**Dependence of the in-plane stress of Sb4Te3S3 (C2/m) on biaxial strain in the (100) plane**

The biaxial strain in the (100) plane at which the in-plane stress of Sb4Te3S3 (C2/m) reaches -0.8 GPa, within 0.1 GPa, is sought by calculations with MACE-MPA-0+D3(BJ) in MACE 0.3.16. Runs are possible only at the following settings: -1.5, -0.75, +0.75 and +1.5 %.

A first run is made at +0.75 % and gives 0.4 GPa. Because more stretching needs more tensile stress, and the value so far is too high, the search was moved to -1.5 %. A value of -0.9 GPa was found. This lies within the tolerance of the target, and the search is stopped here. Interpolation between the runs places exactly -0.8 GPa at about -1.327 %.